Our target is a volume per atom of 14.65 Å³ for ZrCu2P2 (P-3m1), within 0.02 Å³. We vary the strain along [0001] under uniaxial stress and calculate each setting with LDA in CP2K. At present the workflow accepts just the settings -2.4, -1.2, 0, +1.2 and +2.4 %.

The first run, at 0 %, gives 14.73 Å³.

The last run leaves the value too high. It is known that stretching a crystal usually gives it more volume. Accordingly, the next run takes -1.2 %, giving 14.65 Å³.

This lies within the tolerance, and the search closes after two runs.